Calculations with PBEsol in GPAW 26.7.0 are used to find at which thickness of a film with (010) faces the ionisation energy of Zn3HgS4 (Cm) comes to 6.174 eV, within 0.010 eV. Calculations can be done at 3.9, 5.8, 7.7 and 9.6 Å only.

The search begins at 7.7 Å, which gives 6.051 eV.
The value is below the target. To find the direction, we run at 3.9 Å and get 6.179 eV.
The result meets the target of 6.174 eV within the tolerance. The search ends after two runs.